## Locating a target effective hole mass within crystals of space group P3m1

Objective: identify which of 12 crystals of space group P3m1 has an effective hole mass of 0.07 mₑ, within 0.01 mₑ. The effective hole mass is calculated for one candidate at a time with PBEsol+D3(BJ) in GPAW. The geometries are those obtained from an earlier relaxation with r2SCAN. Table: minimum direct gap of each candidate, taken from earlier calculations.

| candidate | minimum direct gap (eV) |
|---|---|
| ZnCdSe2 | 0.6 |
| BeCd5Se3S3 | 0.6 |
| ZnCdSeS | 0.7 |
| Cd5PbSe3S3 | 0.8 |
| MgZn2CdS4 | 1.5 |
| InAlSb2 | 0.3 |
| MgCd5Se3S3 | 0.8 |
| Al2In6AsP7 | 0.9 |
| ZnCd5Se3S3 | 0.6 |
| LiInTe2 | 1.0 |
| MgCdSe2 | 1.2 |
| Al2Ga6AsP7 | 1.3 |

Among crystals of space group P3m1, a larger minimum direct gap has mostly gone with a larger effective hole mass in earlier results. The next candidate is chosen on this basis.

Candidate 1: Al2In6AsP7. Calculated effective hole mass: 0.20 mₑ. Above target. Selecting a smaller minimum direct gap: ZnCdSe2, minimum direct gap 0.6 eV, result 0.20 mₑ. The value is too high. InAlSb2, with its smaller minimum direct gap of 0.3 eV, is calculated next and yields 0.07 mₑ. The value lies within the tolerance around the target of 0.07 mₑ, so this crystal is the one sought.